### The pressure at which SrS (rock salt) reaches a given minimum direct gap

For SrS (rock salt), the question is which pressure brings the minimum direct gap to 2.822 eV, within 0.008 eV. Runs with PBE in FLEUR settle it. All crystal structures were first relaxed with a different method, namely PBEsol, and then used in these calculations. Calculations are available only at the following settings: 0, 1, 2, 3 and 4 GPa.

Starting at 0 GPa, we find 2.902 eV. A value that is too high at the very edge of the range leaves only one side to search. Of the settings on that side, 2 GPa comes next. It gives 2.824 eV. The target of 2.822 eV is thus met within the tolerance, and the search ends.